Identifying, among films that contain germanium, a crystal of given ionisation energy

This search looks for a crystal with an ionisation energy of 6.762 eV, within 0.200 eV, among 13 films that contain germanium. Each candidate is calculated separately with HSE06@PBE as implemented in GPAW 26.7.0. Before these calculations, all structures were relaxed with PBE. For each candidate, the band gap from earlier calculations is given in the following table.

```
candidate          crystal structure              film  band gap (eV)
Ge2TeS(010)                       Cm             8.1 Å            1.5
ZrGeO4(100)                    I-4m2             7.7 Å            4.3
Si7Ge(010)                      Cmm2   4.7 Å, H-capped            1.7
Mg2Ge(111)              antifluorite             7.4 Å            1.1
Si2Ge(001)                      C2/m   4.5 Å, H-capped            2.5
SiGeO4(010)                 P2_12_12             7.0 Å            4.5
Si5Ge(100)                     I-4m2   7.8 Å, H-capped            1.9
Si4Ge(100)                      C2/m  16.9 Å, H-capped            1.5
SiGe2(001)                      Cmcm  13.1 Å, H-capped            0.9
Ge2SnTe2Se(11-20)               P3m1             8.4 Å            1.1
Na2ZnGeO4(010)                  C2/m             7.6 Å            3.0
HfGeO4(100)                     Cmmm             9.9 Å            2.2
SiGe3(11-20)                     R3m   8.0 Å, H-capped            1.7
```

Within films that contain germanium, earlier results associate a larger band gap mostly with a higher ionisation energy, which guides the choice.

Starting with SiGe2(001), the calculated ionisation energy is 4.602 eV. This is below the target, so a crystal with a larger band gap is taken next: HfGeO4(100), with a band gap of 2.2 eV. It gives 8.952 eV. As the result lies above the target, Ge2SnTe2Se(11-20) is chosen next for its smaller band gap of 1.1 eV. It yields 5.015 eV. As the result lies below the target, Si5Ge(100) is chosen next for its larger band gap of 1.9 eV. It yields 5.083 eV. The search concludes with no crystal identified. By the guiding rule and the values obtained in four runs, the band gap of the wanted crystal should lie between 1.9 eV and 2.2 eV. Among the candidates not yet tried, none has a band gap in that range. Of the results, Si5Ge(100) came closest, at 5.083 eV.